## Finding a target Debye temperature among crystals of space group I4/mmm that contain germanium

We search 13 crystals of space group I4/mmm that contain germanium for a Debye temperature of 454.16 K, within 10.00 K. The calculations use MACE-MPA-0 in MACE. One candidate is done at a time.

The mean atomic mass is known for all of them. It is listed below.

```
candidate,mean atomic mass (u)
Sc2FeGe2Sn4,85.10
SrGe4,75.63
AlNi12SiGe2,56.54
Mg8Si2GeSn,36.83
Sc2Ga4FeGe2,63.32
Ni3Pt5Si8Ge8,81.55
HoOs2Ge2,138.13
Ge3Te2S,84.19
Ni3PtSi4Ge4,64.50
NbGe2,79.39
Sc2Zn4FeGe2,61.39
Sc2Al4FeGe2,44.33
CaGe2,61.78
```

In crystals of space group I4/mmm that contain germanium, the Debye temperature is mostly lower where the mean atomic mass is higher. Earlier results show this, and we use it to choose.

The first candidate is Ge3Te2S. Its Debye temperature comes out at 261.60 K. The value falls short. The choice moves to a lower mean atomic mass: Sc2Al4FeGe2, at 44.33 u. It gives 463.32 K. That is close enough to 454.16 K. This crystal is the answer.